The aim here is to find the pressure for which KTaO3 (cubic perovskite) has a mean nearest-neighbour distance of 2.143 Å, within 0.003 Å, using PET-OMat-S calculations in UPET. Runs are limited to 0, 5, 10, 15 and 20 GPa, and no intermediate settings are available.

At 0 GPa, the starting point, the result is 2.180 Å. Physically, pressure usually brings the atoms closer together. As the value so far is too high, the next run was made with 10 GPa, which yields 2.145 Å. This value, 2.145 Å at 10 GPa, meets the target of 2.143 Å, so two runs were sufficient.